Finding the biaxial strain in the (0001) plane at which WSeS (P-6m2) reaches a target density

To find the biaxial strain in the (0001) plane that gives WSeS (P-6m2) a density of 8.690 g/cm³ (within 0.020 g/cm³), I ran a series of PBE+D3(BJ) calculations in GPAW. The set of settings is fixed at 0, +0.8, +1.6 and +2.4 %, and runs outside that set are not possible.

The first run, at +2.4 %, gives 8.466 g/cm³. Here it helps to recall that stretching a crystal usually lowers its density. The value is currently too low, so the next run uses +0.8 % and gives 8.683 g/cm³. That is within tolerance of the target, so the search stops here.